The task: find one of 14 crystals of space group I4/mmm whose formation energy is -2.83 eV/atom, within 0.08 eV/atom. We calculate candidates one by one with HSE06 in the unnamed code.

We already know the mean nearest-neighbour distance of every candidate from earlier calculations. Here they are.

| candidate | mean nearest-neighbour distance (Å) |
|---|---|
| Ti4CN2 | 2.06 |
| Zr4CN2 | 2.26 |
| Y2NiO4 | 2.03 |
| Sb2SeO2 | 2.43 |
| Ba2HfSe2S2 | 2.76 |
| Au8Sn | 2.92 |
| Al4Co2CuRu | 2.44 |
| Hf4CN2 | 2.24 |
| ZrNb2CN2 | 2.19 |
| CuPt8 | 2.71 |
| AlIr7 | 2.69 |
| V2Sn | 2.61 |
| AlPd7 | 2.72 |
| InNi4Sn2Sb | 2.58 |

The choice follows a trend from earlier results for crystals of space group I4/mmm: a larger mean nearest-neighbour distance mostly comes with a higher formation energy.

We start with Hf4CN2. The result is -1.34 eV/atom. We need a lower value, so we move to a smaller mean nearest-neighbour distance. Y2NiO4 has 2.03 Å and gives -2.87 eV/atom. This crystal meets the target. No further calculation is needed.